For La2NiSnO6 (P4/mmm), we search for the pressure that gives a mean nearest-neighbour distance of 2.1192 Å within 0.0010 Å, calculating each setting with MACE-MPA-0 in MACE. Keep in mind that calculations are available only at 0, 1.5, 3, 4.5 and 6 GPa, so the answer has to be one of these settings.

The calculation at 0 GPa comes out at 2.1366 Å. So far the result is too high. Recall that pressure usually brings the atoms closer together. Following that, we try 1.5 GPa next and obtain 2.1306 Å.

From the last two runs, a linear estimate gives roughly 4.3 GPa. The closest available choice is 4.5 GPa, where we find 2.1195 Å. That is close enough to the target of 2.1192 Å, and the search ends after three runs.